### Search over biaxial strain in the (001) plane for a target volume per atom in YPtSb (half-Heusler)

For YPtSb (half-Heusler), we searched for the biaxial strain in the (001) plane at which the volume per atom equals 23.17 Å³ to within 0.06 Å³, using r2SCAN+SOC as implemented in the unnamed plane-wave code. Only the settings -2, -1, 0, +1 and +2 % are accessible in these calculations.

We started at 0 %, which gives 23.73 Å³. At this point the value is too high. It is known that stretching a crystal usually gives it more volume. Following this, we chose −1 %, which gives 23.46 Å³. A straight line through the last two runs reaches the target at about −2.1 %. The nearest available setting is −2 %, which gives 23.19 Å³. This is within the tolerance of the target, and the search ends here.